The thickness of a film with (111) faces at which SrF2 (fluorite) has a band gap of 6.41 eV (tolerance 0.01 eV) is determined from a series of PBEsol calculations with VASP. Calculations are available only at 6.7, 10, 13.3 and 16.6 Å.

Run 1: 10 Å, result 6.46 eV.

The value exceeds the target. One run does not show which way to go, so the next is at 6.7 Å, giving 6.41 eV.

This is within the tolerance of the target, and the search ends.